Goal: among 13 crystals that contain bismuth, find one whose minimum direct gap is 3.991 eV, allowing 0.100 eV either way. We run LAK in VASP for one candidate at a time. The structures used here come from an earlier relaxation with PBE. The mean atomic mass is already known for every candidate, as listed below.

```
candidate   structure  mean atomic mass (u)
Ba2TaBiO6       Fm-3m                 76.06
ScGaBi2O6          R3                 62.86
TaBiO4          P-4m2                 75.65
TaPb2BiS6        C2/m                 99.67
Sr2TaBiO6        I4/m                 66.12
ScBBi2O6           R3                 56.97
La2Al3BiO9       Cmmm                 47.45
NbPb2BiO6        Amm2                 81.23
ScBiO3            R3m                 60.39
ScAlBi2O6          R3                 58.59
LuAlBi2O6      P4/mmm                 71.59
AlPb2BiO6       Fm-3m                 74.64
BiFeO3            R3c                 62.56
```

The choice is guided by a trend seen in earlier results for crystals that contain bismuth: the ones with a higher mean atomic mass mostly have a smaller minimum direct gap.

1. We start with AlPb2BiO6, which gives 0.290 eV.
2. To bring the value up, we choose a crystal with a lower mean atomic mass, namely La2Al3BiO9 (47.45 u). The result is 4.117 eV.
3. Too high, so the next candidate should have a higher mean atomic mass. We take ScBBi2O6 (56.97 u) and get 4.035 eV.

So this crystal matches within the tolerance, and the search stops here.